### The minimum optical phonon frequency of LaYO3 (P3m1) and the pressure that delivers it

The question is simple: for which pressure does the minimum optical phonon frequency of LaYO3 (P3m1) come to 133.49 cm⁻¹, within a margin of 1.00 cm⁻¹? Calculations with PBEsol in Quantum ESPRESSO supply the answer. The choice is limited, as the calculations can be carried out only at 0, 5, 10 and 20 GPa.

The first run, at 0 GPa, gives 119.22 cm⁻¹. The search began at an extreme setting, and the result came out too low. That leaves settings on one side only. Trying 5 GPa next gives 126.90 cm⁻¹.

A straight line through the last two runs reaches the target at about 9.3 GPa. The nearest available setting is 10 GPa, which gives 133.75 cm⁻¹. The result is within the tolerance, so the search finishes after three runs.